Runs with PBE in VASP 6.6.1 determine the biaxial strain in the (100) plane at which GaPt6Pb (P4/mmm) has a mean nearest-neighbour distance of 2.780 Å, within 0.001 Å. Runs are possible at 0, +0.5, +1 and +1.5 % only.

The initial setting is 0 %, and the result is 2.783 Å. The first result, from a setting at the end of the range, lies above the target. The remaining settings all lie on one side, and the search picks +1 % from them. This run returns 2.775 Å. A linear estimate from the last two runs puts the target near +0.38 %. The run at +0.5 %, the closest setting available, gives 2.779 Å. The value falls within the tolerance of the target, which ends the search.